Our goal is a longitudinal speed of sound of 2.481 km/s for CsBr (CsCl type), within 0.010 km/s, and the setting we can change is the share of Br replaced by I. We find it by running PBEsol calculations in Quantum ESPRESSO 7.5. We cannot choose any setting we like here. The only ones we can run are 0, 25, 75 and 100 %.

Our first calculation is at 25 %, and the result is 2.399 km/s. This is too low. From one run alone we cannot tell which way to move, so a second run is made at 0 %. It gives 2.481 km/s. That result lies within the tolerance, and we can stop here. The search took two runs.